Using PBEsol in the unnamed code, I searched for the biaxial strain in the (001) plane that gives FeNi3 (Cu3Au type) a density of 8.90 g/cm³, within 0.01 g/cm³. Runs were possible only at -1.2, 0, +1.2 and +2.4 %, so the answer is limited to these settings.

The first run, at +1.2 %, gives 8.98 g/cm³.

The last result was too high. Since stretching a crystal usually lowers its density, the target lies toward +2.4 %, and that run gave 8.90 g/cm³.

This falls within the tolerance, so I ended the search.